My aim was to find a crystal among 13 crystals of space group Imm2 with a mean nearest-neighbour distance of 2.44 Å, allowing a deviation of 0.02 Å. Each candidate was calculated separately with r2SCAN in the unnamed plane-wave code.

Before calculating anything, I listed the known mean atomic mass of every candidate.

\begin{tabular}{lr}
\hline
candidate & mean atomic mass (u) \\
\hline
K4HfCS6 & 45 \\
ZrAu7Pt & 185 \\
Ga2InAs3 & 80 \\
ZnCdHgSe3 & 103 \\
ZnCdHgS3 & 79 \\
CaHf2PbO6 & 70 \\
AlIn2Sb3 & 104 \\
Hg3SeS2 & 124 \\
AlGa2AsP2 & 51 \\
Zn3SeS2 & 57 \\
Mg5TeSe3S & 52 \\
Zr3Mn3Ir3SiGe2 & 99 \\
AlIn2SbP2 & 73 \\
\hline
\end{tabular}

Since earlier results for crystals of space group Imm2 show that a higher mean atomic mass mostly means a larger mean nearest-neighbour distance, I used the mean atomic mass to decide where to look next.

My first calculation was for Ga2InAs3, with a result of 2.48 Å. This was too high, so I chose a crystal with a lower mean atomic mass next: CaHf2PbO6, whose mean atomic mass is 70 u. It gave 2.15 Å. The straight line through the two most recent results meets the target at a mean atomic mass of about 79 u. The nearest candidate still left was ZnCdHgS3 (79 u), which gave 2.45 Å. I took this crystal as the answer, having made three runs.